### Finding a crystal with a wanted maximum zone-centre phonon frequency without LO shift among crystals of three elements

This search goes through 12 crystals of three elements to find one with a maximum zone-centre phonon frequency without LO shift of 1233 cm⁻¹, within 40 cm⁻¹. The maximum zone-centre phonon frequency without LO shift is calculated with PBEsol in the unnamed plane-wave code, one candidate at a time. The table below collects the volume per atom for all candidates, known from earlier calculations.

| candidate | structure | volume per atom (Å³) |
|---|---|---|
| Ga2BP3 | Cmc2_1 | 16.755 |
| SrCaH4 | Pmn2_1 | 12.837 |
| Cs5RbI6 | P-3m1 | 54.454 |
| InSiPb | P6_3/mmc | 23.861 |
| CoAuSn4 | P4/mmm | 21.816 |
| TiBiO3 | R-3c | 11.890 |
| Ti2TaRu3 | P4/mmm | 14.558 |
| NbInO4 | C2/m | 14.235 |
| ThNi2H2 | P6/mmm | 11.023 |
| Cd5Te2Se3 | R3m | 30.460 |
| Cd6TeS5 | C2 | 26.077 |
| AlBO3 | R-3c | 7.943 |

For crystals of three elements, earlier results show a common pattern: when the volume per atom is larger, the maximum zone-centre phonon frequency without LO shift is mostly lower. Let's use that to pick candidates.

Starting with Cs5RbI6, the calculation yields 87 cm⁻¹. This is too low, so a crystal with a smaller volume per atom is taken next: CoAuSn4, with 21.816 Å³. It gives 174 cm⁻¹. Because the result is too low, we choose AlBO3, whose volume per atom of 7.943 Å³ is smaller. Its result is 1250 cm⁻¹. This crystal matches the target, which ends the search after three runs.